Selection of a crystal with a given shear modulus from crystals of space group Pmma

A shear modulus of 32.7 GPa, to within 2.0 GPa, is sought among 13 crystals of space group Pmma. One candidate at a time is calculated with SevenNet-l3i5 in SevenNet 0.13.0. For each candidate, the volume per atom from earlier calculations is given in the table below.

\begin{tabular}{lr}
\hline
candidate & volume per atom (Å³) \\
\hline
PtW & 15.55 \\
GeSn & 29.24 \\
CrFeTe2 & 20.36 \\
CaScAl4 & 19.76 \\
HfPdSi2 & 16.55 \\
MnCoTe2 & 17.46 \\
TiSiO4 & 20.86 \\
CuAgSn2 & 21.63 \\
TaNbP2 & 16.10 \\
Ni2CuGe2 & 13.22 \\
HfRuSi2 & 15.84 \\
HfCoSi2 & 15.06 \\
YScAl4 & 19.32 \\
\hline
\end{tabular}

Among crystals of space group Pmma, those with a larger volume per atom have mostly been found to have a lower shear modulus. The choice is guided accordingly.

For TaNbP2, the first candidate, a shear modulus of 39.8 GPa is calculated.

As the value lies above the target, MnCoTe2 is selected, having a larger volume per atom of 17.46 Å³. It gives 40.7 GPa.

For MnCoTe2, the rule of thumb fails, as the result departs from the target. Other factors besides the volume per atom must play a part, and the search proceeds. Since the result is too high, a larger volume per atom is required. The candidate YScAl4 (19.32 Å³) gives 38.1 GPa.

A straight line through the last two results puts the target at a volume per atom of about 23.18 Å³. Of the candidates left, CuAgSn2 comes nearest, at 21.63 Å³. It gives 10.9 GPa.

A straight line through the last two results puts the target at a volume per atom of about 19.78 Å³. Of the remaining candidates, CaScAl4 comes nearest (19.76 Å³) and gives 32.4 GPa.

This is the crystal that was sought, and the search ends after five runs.